**Searching crystals that contain indium for a wanted minimum direct gap**

We search 13 crystals that contain indium for a minimum direct gap of 1.718 eV, within 0.070 eV, using PBEsol calculations in the unnamed code, one candidate after another.

Before starting, look at the formation energy of the candidates, which earlier calculations provide:

```
candidate   structure  formation energy (eV/atom)
Al2In3N5         Imm2                      -0.535
Al5In3N8           Cm                      -0.839
Li2InBS4          I-4                      -0.883
AlGa2In2N5      I-4m2                      -0.473
Y2GaInO6        P-6m2                      -2.703
AlGaIn2O6          Cm                      -1.964
Al3Ga2InP6         Pm                      -0.448
AlInO3            R3c                      -2.320
GaInGeO4          R3m                      -1.444
Al3InN4          P3m1                      -1.018
LaScIn2O6       P-6m2                      -2.302
Sc2GaIn2N5       R-3m                      -0.750
AlGaInN3       P6_3mc                      -0.594
```

In earlier results for crystals that contain indium, crystals with a higher formation energy mostly show a smaller minimum direct gap. That is the rule used here to select candidates.

Starting with AlGaInN3, the result is 0.914 eV.

The result is too low, so the search moves to a lower formation energy. For GaInGeO4, with -1.444 eV/atom, the value is 1.683 eV.

That is within the tolerance, so this crystal is the answer, found after two runs.